The task is to find the biaxial strain in the (0001) plane that brings the density of TaNbAg2O6 (R3) to 7.844 g/cm³, within 0.020 g/cm³, using PET-OMat-S+D3(BJ) in UPET. The runs available to us cover -2, -1, 0, +1 and +2 %, and nothing in between.

We start at 0 % and get 7.904 g/cm³.
We are too high at this point. The physics helps here: stretching a crystal usually lowers its density. So we move to +2 %, and that gives 7.755 g/cm³.
If the change were linear, the target would be at about +0.8 %. Nearest to that is +1 %, and the run there gives 7.830 g/cm³.
This one meets the target, since +1 % gives 7.830 g/cm³, and we needed three runs to get there.